Using VASP 6.6.1 with rev-vdW-DF2, candidates from 9 crystals of space group P-62m are calculated one by one until one has a band gap of 1.03 eV within 0.09 eV. Listed below is the mean nearest-neighbour distance for each candidate, taken from earlier calculations.

```
candidate     mean nearest-neighbour distance (Å)
GaPN2                                        1.75
AlBN2                                        1.56
NbW2Mo3Se6S6                                 2.48
B6PN5                                        1.50
GaBN2                                        1.57
Nb2WMo3Se6S6                                 2.49
ScB5N6                                       1.51
InBN2                                        1.64
B6SbN5                                       1.54
```

Guiding the choice is a trend from earlier results for crystals of space group P-62m: those with a larger mean nearest-neighbour distance mostly have a smaller band gap.

First up: Nb2WMo3Se6S6, with a band gap of 0.00 eV.

That is too low, so a crystal with a smaller mean nearest-neighbour distance is next: NbW2Mo3Se6S6, whose mean nearest-neighbour distance is 2.48 Å. It gives 0.00 eV.

Too low. Turning to a smaller mean nearest-neighbour distance, the next candidate is InBN2 (1.64 Å), which gives 1.06 eV.

This is the crystal that was looked for. It meets 1.03 eV, and the search needed three runs.